Our question is at what shear strain between [001] and [100] the mean nearest-neighbour distance of Ti3Al4Mo3 (Amm2) reaches 2.5303 Å, allowing a tolerance of 0.0004 Å. To answer it, we run calculations with PBEsol in GPAW. Only 0, +1.12, +2.25 and +3.38 % are available as settings for the runs, and any answer must be chosen from among them.

To get started, we calculate at 0 % and obtain 2.5386 Å. Since the first run sat at the edge of the available settings and its value was too high, all remaining candidates lie on one side. Of these, +2.25 % comes next, and it gives 2.5331 Å.

A linear estimate from the last two runs points to roughly +3.4 %. The nearest setting we can use is +3.38 %, which gives 2.5304 Å. The result lies within the tolerance, which means the search is finished. Reaching 2.5303 Å took three runs.